### Picking from crystals of space group P6_3/mmc the crystal closest to a target bulk modulus

Which of these 11 crystals of space group P6_3/mmc has a bulk modulus of 59.5 GPa, within 10.0 GPa? We find out by calculating one candidate after another with PBEsol in Quantum ESPRESSO 7.5.

Earlier calculations give the mean nearest-neighbour distance for each candidate, as follows.

| candidate | mean nearest-neighbour distance (Å) |
|---|---|
| NaTaO2 | 2.187 |
| KZnAs | 2.782 |
| ZrAs | 2.680 |
| KHgSb | 3.097 |
| LiTaO2 | 2.108 |
| BaO | 2.607 |
| NaNbSe2 | 2.683 |
| Li3As | 2.529 |
| C | 1.534 |
| RbAuTe | 3.060 |
| NiRu2 | 2.551 |

The choice is guided by earlier results for crystals of space group P6_3/mmc, in which a larger mean nearest-neighbour distance mostly meant a lower bulk modulus.

Starting with NiRu2, we get a bulk modulus of 299.0 GPa. Too high, so we go to a larger mean nearest-neighbour distance: KHgSb (3.097 Å), which gives 24.6 GPa. On a straight line through the last two points, the target needs a mean nearest-neighbour distance of roughly 3.028 Å. Nearest among those left: RbAuTe, at 3.060 Å. It gives 31.6 GPa. Too low, so we go to a smaller mean nearest-neighbour distance: KZnAs (2.782 Å), which gives 35.4 GPa. The result is below the target, so we move to a smaller mean nearest-neighbour distance. NaNbSe2 has 2.683 Å and gives 67.9 GPa. That fits, so the search stops with this crystal after five runs.